Density as a selection criterion within crystals that contain tantalum

The aim is to find, among 11 crystals that contain tantalum, a crystal whose density is 9.451 g/cm³ to within 0.200 g/cm³. The density was computed with SevenNet-0 in SevenNet 0.13.0, one candidate at a time. We list below the mean atomic mass of all candidates, which is known beforehand.

| candidate | mean atomic mass (u) |
|---|---|
| HfTa3O8 (P4/mmm) | 70.78 |
| LuTaO4 (Cmmm) | 69.99 |
| TaNb2Al7Ni2 (Cm) | 56.09 |
| TaAl4C4 (P-3m1) | 37.44 |
| TiTaSi2Ge2 (C2) | 71.71 |
| TiTa2C3 (Immm) | 74.30 |
| LiTaO3 (C2/m) | 47.18 |
| TiTaNbN3 (Amm2) | 60.62 |
| Ta4S5O5 (P-1) | 68.86 |
| Y2TaP3O (Immm) | 66.81 |
| K2TaNbO6 (Fm-3m) | 44.80 |

Among crystals that contain tantalum, a higher mean atomic mass mostly goes with a higher density, according to earlier results. This guides which candidate to try next. Starting with HfTa3O8, we obtain a density of 11.055 g/cm³. Too high a value calls for a lower mean atomic mass. The next candidate is TiTaNbN3, at 60.62 u, and it gives 9.389 g/cm³. With this result, the crystal is identified after two runs.